At what biaxial strain in its plane does the film height of GaInSe2 (single layer) come to 5.218 Å? A result within 0.009 Å is accepted, and each run is made with PBEsol in VASP. Calculations can be carried out at the following settings only: 0, +1, +2 and +3 %.

The search is begun at 0 %, where 5.292 Å is found. The first run is made at an extreme setting and yields a value that is too high. The remaining settings all lie on one side of it, so +2 % is chosen next. The result is 5.202 Å.

The results at 0 % and +2 % bracket the target. A run is therefore made at +1 %, between the two, and 5.247 Å is found. The target 5.218 Å lies between the results for the neighbouring settings +1 % and +2 %, but neither result falls within the tolerance. The closest is obtained with +2 %, namely 5.202 Å. A straight line between the two results reaches the target at about +1.6 %.